### Tuning the mean nearest-neighbour distance of NiIrRu2Si8 (R3m) by pressure

The aim here is to find the pressure at which NiIrRu2Si8 (R3m) has a mean nearest-neighbour distance of 2.351 Å, to within 0.004 Å. The runs were done with PET-OMAD-S in UPET. Bear in mind that we can only look at 0, 5, 10, 15 and 20 GPa, since those are the settings for which runs can be done here.

Starting from 15 GPa, the first result is 2.336 Å. The value so far is too low. Since pressure usually brings the atoms closer together, the next setting to try is 5 GPa, which gives 2.372 Å. A straight line through the last two runs reaches the target at about 10.8 GPa. The nearest available setting is 10 GPa, which gives 2.353 Å. The search is finished: the result lies within the tolerance, reached in three runs.